## A screen of crystals of space group I4/mmm for a given Fermi velocity

Which of 12 crystals of space group I4/mmm has a Fermi velocity of 16.575 ×10⁵ m/s, within 0.500 ×10⁵ m/s? We calculate the Fermi velocity for one candidate at a time, with SCAN in VASP 6.6.1. Earlier calculations give the volume per atom of each candidate. The table below lists them.

```
candidate	volume per atom (Å³)
TaGa2Ni	14.3
In	26.1
Sn	26.8
PdIr2	14.0
CuRh2	12.9
TaW2	16.1
TaAl2Ni	14.2
CuAg2	15.2
TaNiGe2	14.5
VRh2Sn	14.9
Co2NiCu	10.7
CuPt2	13.7
```

For crystals of space group I4/mmm, earlier results link volume per atom and Fermi velocity. Where the volume per atom is larger, the Fermi velocity is mostly higher too. This helps us pick candidates. We begin with CuRh2 and obtain 3.384 ×10⁵ m/s. The result is too low. A crystal with a larger volume per atom should help. We choose In, at 26.1 Å³, and get 16.546 ×10⁵ m/s. This is the crystal we want. It took two runs to find it.